At which biaxial strain in the (001) plane does the mean nearest-neighbour distance of BaSiO3 (Amm2) reach 1.851 Å, within 0.001 Å? Calculations with PBEsol in VASP are used to answer this. Calculations are available at -2, -1, 0, +1 and +2 % and at no other settings.

The first run, at 0 %, gives 1.863 Å. So far the result is too high. It is known that stretching a crystal usually moves its atoms apart, and this points the search toward -1 %. The value there is 1.857 Å.

The linear estimate from the last two runs is about -2.0 %, and the nearest available setting, -2 %, yields 1.851 Å. This lies within the tolerance of the target, and the search ends after three runs.